For Ge (P6_3/mmc), we look for the pressure that brings the minimum optical phonon frequency to 48 cm⁻¹, to within 1 cm⁻¹, using PET-OMAD-S calculations in UPET 0.3.1. Runs can be done only at 0, 1.5, 3 and 6 GPa, and at no other settings.

First up is 1.5 GPa, giving 57 cm⁻¹. The value is too high so far. One run is not enough to tell which direction helps, so we try 3 GPa next, which gives 51 cm⁻¹. The last step went the right way but not far enough, so the next run goes further, to 6 GPa. It gives 48 cm⁻¹. With 48 cm⁻¹ at 6 GPa, the target of 48 cm⁻¹ is met, after three runs.

For reference, the runs described so far are collected below in the order in which they were made.

| pressure (GPa) | min. optical phonon at Γ (cm⁻¹) |
|---|---|
| 1.5 | 57 |
| 3 | 51 |
| 6 | 48 |